Which biaxial strain in the (0001) plane gives TaWSe2S2 (P3m1) a strain normal to the plane of 0.90 %, to within 0.08 %? Calculations with PBE+D3(BJ) in VASP 6.6.1 are used to find out. Consider only -3, -1.5, +1.5 and +3 %, since runs at any other setting are not possible here.

The first run, at +1.5 %, gives -0.40 %.

With the value too low, the next setting is chosen on the side indicated by the fact that a crystal that is stretched in a plane usually gets thinner across it. This is -3 %, and the result is 0.85 %.

The value is accepted. In total, two runs were made.